### LuScTa2O8 (P2): finding the right strain along [001] under uniaxial stress for a target mean nearest-neighbour distance

At which strain along [001] under uniaxial stress does the mean nearest-neighbour distance of LuScTa2O8 (P2) come to 1.974 Å, give or take 0.001 Å? We answer this with PBE runs in VASP 6.6.1. The available settings are limited to -1.5, 0, +1.5 and +3 %, and the answer must be sought among these.

At +1.5 % the first run comes out at 1.983 Å. The value so far is too high. Since stretching a crystal usually moves its atoms apart, the next run uses 0 %, which gives 1.978 Å. Drawing a straight line through the last two points puts the target near -1.2 %. So next is -1.5 %: 1.974 Å. This falls within the tolerance of the target, and the search ends after three runs.